Search over biaxial strain in the (0001) plane for the volume per atom of GeTe (R3m)

Target: a volume per atom of 28.6 Å³ for GeTe (R3m), within 0.1 Å³. Setting varied: biaxial strain in the (0001) plane. Method: PW91 in GPAW. The data set covers -2, -1, 0, +1 and +2 % and no other settings.

Run 1 is at +1 %. The result is 28.3 Å³.

The current value is too low. The next setting is +2 %, because stretching a crystal usually gives it more volume. The result is 28.6 Å³. This meets the target of 28.6 Å³. The setting is +2 %, with 28.6 Å³. The search took two runs.